Pressure and the density of CdCu3O4 (Pm)

Calculations with PET-OMat-S in UPET show at which pressure the density of CdCu3O4 (Pm) comes to 7.5 g/cm³, within 0.1 g/cm³. The available settings are 0, 5, 10 and 15 GPa. No others can be used.

At 0 GPa, the first run yields 6.1 g/cm³. The current result is too low. Because pressure raises the density, the search turned to 5 GPa, which gave 6.4 g/cm³. The last step went the right way but not far enough. So the next run is at 10 GPa, further on. It gives 6.7 g/cm³. The value moved the right way but has not reached the target. We continue to 15 GPa. It yields 7.4 g/cm³. The result lies within the tolerance. No further runs are needed.

The following table gives every run, in the order of calculation.

```
pressure (GPa)	density (g/cm³)
0	6.1
5	6.4
10	6.7
15	7.4
```